Out of 12 crystals that contain selenium, one is sought whose band gap equals 0.909 eV within 0.100 eV. The band gap is computed candidate by candidate with r2SCANh in the unnamed code. The geometries used here come from an earlier relaxation with PBEsol.

The table below lists the candidates together with their mean atomic mass, which is already known.

| candidate | mean atomic mass (u) |
|---|---|
| InAgSe2 (P-4m2) | 95.16 |
| ZrSe2 (P2_1/c) | 83.06 |
| Mg3Zn2Se5 (I4/mmm) | 59.85 |
| Be4CdSe4S (Imm2) | 49.64 |
| Zn4Se3S (R3m) | 66.31 |
| CaSn3Se2S2 (P4/mmm) | 77.28 |
| MgBe4Se4S (Imm2) | 40.83 |
| ZnBe3SeS3 (R3m) | 33.45 |
| Be4PbSe4S (Imm2) | 59.12 |
| Be4HgSe4S (Imm2) | 58.46 |
| Cd5TeSe2S2 (I-4m2) | 91.17 |
| MgBe3SeS3 (R3m) | 28.31 |

Earlier results for crystals that contain selenium show that the mean atomic mass and the band gap mostly move in opposite directions. This trend guides the choice of candidates. The first candidate is ZnBe3SeS3. Its band gap comes out as 2.451 eV. Too high a value calls for a higher mean atomic mass. The candidate Mg3Zn2Se5, with 59.85 u, is calculated next and gives 0.975 eV. This crystal meets the target of 0.909 eV within the tolerance. Two runs were needed in total.